# Selecting among crystals of space group C2/m by minimum direct gap

Which of 12 crystals of space group C2/m has a minimum direct gap of 3.9 eV, within 0.1 eV? To answer this, the minimum direct gap is calculated for one candidate at a time with HSE06@PBE in GPAW 26.7.0. The structures used had previously been relaxed with PBE.

Each candidate is listed below together with its mean atomic mass, which is already known.

| candidate | mean atomic mass (u) |
|---|---|
| HfSiSn2O8 | 47.67 |
| Mg2As2O7 | 28.22 |
| K2LaLuS4 | 65.04 |
| Na2LaLuS4 | 61.01 |
| In2O3 | 55.53 |
| TaAlO4 | 45.32 |
| Cs2LaLuS4 | 88.49 |
| Bi4PClO4 | 96.63 |
| Rb2LaLuS4 | 76.63 |
| ZrSiSn2O8 | 40.39 |
| In2Ge2O7 | 44.26 |
| SiGe2 | 57.78 |

In earlier results for crystals of space group C2/m, a smaller minimum direct gap was mostly found where the mean atomic mass was higher. This relation, limited to crystals of space group C2/m, is used to select candidates.

1. The first calculation, for TaAlO4, yields 6.2 eV.
2. The result is above the target, which points to a crystal with a higher mean atomic mass. Rb2LaLuS4, whose mean atomic mass is 76.63 u, gives 3.5 eV.
3. A linear estimate based on the last two results puts the required mean atomic mass at about 71.99 u. The nearest candidate left is K2LaLuS4, with 65.04 u, and the calculation gives 3.5 eV.
4. This is too low, so the next candidate has a lower mean atomic mass: SiGe2, with 57.78 u. It gives 1.4 eV.
5. This goes against the rule of thumb: SiGe2 lies further from the target, showing that mean atomic mass is not the whole story. The search goes on. Since the result falls short of the target, HfSiSn2O8 is chosen next for its lower mean atomic mass of 47.67 u. Its value is 3.9 eV.

The crystal sought has therefore been found, after five runs.